This search covers 12 crystals that contain zirconium and targets a formation energy of -3.2492 eV/atom within 0.1000 eV/atom. The formation energy is calculated for each candidate in turn, with PBE in VASP.

Earlier calculations give the volume per atom of each candidate, listed below.

| candidate | volume per atom (Å³) |
|---|---|
| Zr4Mn2C (Fd-3m) | 17.07 |
| Zr5NiPb3 (P6_3/mcm) | 21.99 |
| Zr2HfC3 (I4/mmm) | 12.89 |
| Zr2HfSnTe8 (P2/m) | 33.53 |
| ZrCrRu2 (P4/mmm) | 15.48 |
| ZrTi3 (Imm2) | 18.88 |
| SrZrO3 (R3m) | 14.62 |
| ZrWN2 (P6_3/mmc) | 11.30 |
| Zr2WSnS8 (C2/m) | 23.63 |
| Zr2TiO6 (P-3m1) | 10.61 |
| ZrHf2TiSi4 (Pm) | 16.79 |
| Zr5TiO6 (P-6) | 12.61 |

Earlier results for crystals that contain zirconium show that those with a larger volume per atom mostly have a higher formation energy, which guides our choice among them.

The first result, for Zr5TiO6, is -2.6399 eV/atom.

The result is above the target. Next is Zr2TiO6, with a smaller volume per atom of 10.61 Å³, giving -3.1656 eV/atom.

This crystal is the one we were looking for, and the search ends here after two runs.